# Target transverse strain of BaCaTi2O6 (P4/mmm): scan over strain along [110] under uniaxial stress

This search looked for the strain along [110] under uniaxial stress at which BaCaTi2O6 (P4/mmm) had a transverse strain of 0.305 %, within 0.040 %. All runs used rigid-ion Morse in LAMMPS 22 Jul 2025. The available settings were -1.6, -0.8, +0.8 and +1.6 %, and no runs were made at other values.

At -0.8 %, the first calculation gave 0.213 %. So far the value had been too low. It is established that a crystal that is stretched in one direction usually shrinks across it, so -1.6 % was chosen for the next run, and it gave 0.430 %. No setting met the requirement. The neighbouring settings -1.6 % and -0.8 % gave results on either side of 0.305 %, and both were outside the tolerance. -0.8 % came closest, at 0.213 %, and linear interpolation placed the target at roughly -1.14 %.